ZrBeSi (P6_3/mmc): setting the in-plane stress by biaxial strain in the (10-10) plane

The question is which biaxial strain in the (10-10) plane brings the in-plane stress of ZrBeSi (P6_3/mmc) to -4.627 GPa, within 0.500 GPa. Calculations with WC in GPAW 26.7.0 answer it. The set of possible settings is limited to -1.5, -0.75, +0.75 and +1.5 %.

The search starts at +0.75 %. The result is 2.239 GPa.

So far the result is too high. Since more stretching needs more tensile stress, the next setting is -0.75 %. It gave -2.363 GPa.

The linear estimate from the last two runs is about -1.49 %. The closest setting on offer is -1.5 %. The result is -4.977 GPa.

This matches the target within the tolerance. The search ends here.